Here the task is to find which biaxial strain in the (001) plane gives SnSiO4 (Cmmm) a density of 5.873 g/cm³, within 0.007 g/cm³, and rigid-ion Morse calculations in LAMMPS do the work. We're limited here, because the only settings available for a run are -1.5, -1, -0.5 and 0 %.

Our opening run at 0 % yields 5.787 g/cm³. The value so far is too low, and since stretching a crystal usually lowers its density, the next setting to try is -0.5 %, which gives 5.824 g/cm³.

From the last two runs, a straight line suggests about -1.16 %. So -1 % is next, being the nearest we have, and it comes out at 5.860 g/cm³. We're heading in the right direction, just not far enough yet. Going on to -1.5 % gives 5.896 g/cm³. No available setting reaches the target. Between -1.5 % and -1 %, which are neighbours, the results straddle 5.873 g/cm³ without either landing within the tolerance. The closer result belongs to -1 %, at 5.860 g/cm³, and if we draw a straight line between the two points, the target falls at about -1.18 %.